The strain along [110] under uniaxial stress at which the volume per atom of HgRu3C (Pm-3m) reaches 13.693 Å³, within 0.008 Å³, is sought here by calculations with PET-OMat-S in UPET 0.3.1. The settings considered here are restricted to -3, -2, -1 and 0 %.

Starting at 0 %, the calculation gives 13.803 Å³.
It is known that stretching a crystal usually gives it more volume. With the current value too high, the calculation was therefore repeated at -1 %, which yielded 13.749 Å³.
A straight line through the last two runs reaches the target at about -2.0 %. The nearest available setting, -2 %, gives 13.696 Å³.
The target is thus reached within the tolerance, and the search was completed after three runs.